### Setting the share of P replaced by Sb to reach a wanted Young's modulus for GaP (zinc blende)

We want the share of P replaced by Sb that brings the Young's modulus of GaP (zinc blende) to 73.3 GPa, with a tolerance of 3.0 GPa. To find it, we run calculations with PET-MAD-S 1.6 in UPET at several settings. The available settings are limited to 0, 25, 50, 75 and 100 %.

As a starting point we take 25 %, which gives 107.5 GPa. Since the result is too high and one point says nothing about the trend, we also try 50 %. This gives 93.4 GPa. A straight line through the last two runs reaches the target at about 86 %. The nearest available setting is 75 %, and it gives 80.6 GPa. The last two runs define a straight line that meets the target at around 89 %. At 100 %, the closest setting, we get 71.3 GPa. This is within the tolerance, so the search ends here.